This search targets a phonon-limited resistivity at 300 K of 25.9 μΩ cm, within 1.0 μΩ cm, among 10 crystals that contain molybdenum. Each candidate is calculated separately with r2SCAN in the unnamed plane-wave code. Earlier calculations give the Fermi velocity of each candidate:

<table>
<tr><th>candidate</th><th>mean Fermi velocity (×10⁵ m/s)</th></tr>
<tr><td>Mo2SiP (P-6m2)</td><td>4.499</td></tr>
<tr><td>TiMo2 (CdI2 type)</td><td>4.072</td></tr>
<tr><td>WMoGe (R3m)</td><td>3.761</td></tr>
<tr><td>NbWMo2 (P4/mmm)</td><td>7.533</td></tr>
<tr><td>AlWMoC (P3m1)</td><td>3.526</td></tr>
<tr><td>Ti2RuMo (P4/mmm)</td><td>4.976</td></tr>
<tr><td>Mo2SbAs (P-6m2)</td><td>5.120</td></tr>
<tr><td>AlNiWMo (F-43m)</td><td>3.253</td></tr>
<tr><td>Ti2GaMo (P4/mmm)</td><td>3.864</td></tr>
<tr><td>NbMo3 (P4/mmm)</td><td>7.446</td></tr>
</table>

Guided by earlier results for crystals that contain molybdenum, in which the phonon-limited resistivity at 300 K is mostly lower where the Fermi velocity is higher, the search proceeds accordingly.

The first candidate is TiMo2, with a phonon-limited resistivity at 300 K of 16.4 μΩ cm. Too low: the next candidate needs a lower Fermi velocity. AlNiWMo, at 3.253 ×10⁵ m/s, yields 25.9 μΩ cm. This is the crystal sought, and the search ends after two runs.